# Picking one crystal from crystals of space group Amm2 by its minimum optical phonon frequency

This search goes through 13 crystals of space group Amm2, one at a time, until one shows a minimum optical phonon frequency of 44 cm⁻¹ within 3 cm⁻¹. Method: MACE-MPA-0 in MACE 0.3.16.

The candidates, with bulk modulus as known from earlier calculations:

\begin{tabular}{lr}
\hline
candidate & bulk modulus (GPa) \\
\hline
MnFeNi3Pd3 & 166 \\
Ga3InSb3As & 46 \\
Ge3Pb4C & 43 \\
Co5NiSi3 & 206 \\
In2Ag8AuSb & 70 \\
TiTaN2 & 327 \\
Li8TiSnO8 & 81 \\
NbInPb2O6 & 81 \\
Zn7CdO8 & 120 \\
Na12In2CuAgO8 & 35 \\
Sr2ScNbO6 & 123 \\
Co9Cu & 186 \\
Cd2SeSO8 & 51 \\
\hline
\end{tabular}

Among crystals of space group Amm2, a higher bulk modulus has mostly gone with a higher minimum optical phonon frequency in earlier results, so that guides which candidate to try.

1. Starting with Co5NiSi3: 85 cm⁻¹.
2. That is too high, so the next candidate should have a lower bulk modulus: Sr2ScNbO6, with 123 GPa, which gives 53 cm⁻¹.
3. Since the value is too high, Zn7CdO8 is tried next for its lower bulk modulus of 120 GPa. It gives 57 cm⁻¹.
4. For Zn7CdO8 the value moved away from the target, against the rule of thumb. The bulk modulus alone does not decide, and the search continues. Since the value is too high, NbInPb2O6 is tried next for its lower bulk modulus of 81 GPa. It gives 45 cm⁻¹.

Found after four runs: this crystal is within the tolerance of the target value.